Among 12 crystals that contain tantalum, a crystal with a maximum zone-centre phonon frequency without LO shift of 734.4 cm⁻¹ ± 30.0 cm⁻¹ is sought. Candidates are calculated one after another using UPET 0.3.1 at the PET-MAD-S 1.6 level.

The following values of volume per atom were taken from earlier calculations on the candidates.

```
candidate  structure  volume per atom (Å³)
Hf2TaNbC4     P4/mmm                11.736
Ta3Al3C5    P6_3/mmc                11.168
TaVS5             Pm                20.886
Ta5NbC3           Cm                13.870
TaSnS2      P6_3/mmc                21.108
Ta2SiC          Pmmn                13.806
TaW2SiGe5         Cm                15.088
Ta3W5          Im-3m                16.617
TaNbMo3           Cm                16.598
TaNb2CN2       P-6m2                11.097
TaW             Cmmm                16.861
TaSiC2          R-3m                 9.846
```

For crystals that contain tantalum, earlier results indicate that the maximum zone-centre phonon frequency without LO shift is mostly lower where the volume per atom is larger. The candidates are chosen on this basis.

TaSnS2 was calculated first and yielded 385.1 cm⁻¹. To bring the value up, the next pick had a smaller volume per atom. It was TaNbMo3, whose volume per atom was 16.598 Å³, and the result was 226.5 cm⁻¹. The value obtained for TaNbMo3 runs counter to the rule of thumb, indicating that the volume per atom is not all that matters. The search is therefore continued. Being below the target, the result points to a smaller volume per atom. For TaSiC2 (volume per atom 9.846 Å³), the calculation gave 817.0 cm⁻¹. A linear estimate from the last two points places the target near a volume per atom of 10.790 Å³. The closest remaining candidate is TaNb2CN2, at 11.097 Å³, which yielded 725.4 cm⁻¹. This is within the tolerance of the target, so this crystal is the one sought, and the search was ended after four runs.